# Finding a crystal with the right bulk modulus among crystals of space group Fmm2

The question here is which of 13 crystals of space group Fmm2 has a bulk modulus of 65 GPa, within 2 GPa. We calculate the bulk modulus one candidate at a time with PBEsol in VASP.

Each candidate's formation energy is already known from earlier calculations, and the table collects them:

| candidate | formation energy (eV/atom) |
|---|---|
| AlGaIn2As2P2 | −0.2922 |
| GaIn3Sb2P2 | −0.1099 |
| In2CdSnAs2P2 | −0.1371 |
| Al2Ga2SbAs3 | −0.2878 |
| Ga3InSb2P2 | −0.1577 |
| CsRbPt3S4 | −0.7604 |
| Al3Cu2Sn | −0.0957 |
| GaCd2AgSe2S2 | −0.5211 |
| GaAgHg2Se2S2 | −0.3183 |
| AlCu2Sn3 | 0.0043 |
| Cs2TeBr3Cl3 | −1.3192 |
| Si3Ge | 0.1130 |
| Si2GeSn | 0.1738 |

Earlier results give a useful rule for crystals of space group Fmm2: where the formation energy is higher, the bulk modulus is mostly higher as well. We let this guide the choice.

We begin with GaAgHg2Se2S2. The calculation gives 60 GPa. This is below the target. The next crystal is Al2Ga2SbAs3, whose formation energy of −0.2878 eV/atom is higher. It gives 66 GPa. This is the crystal we were looking for, so the search ends here.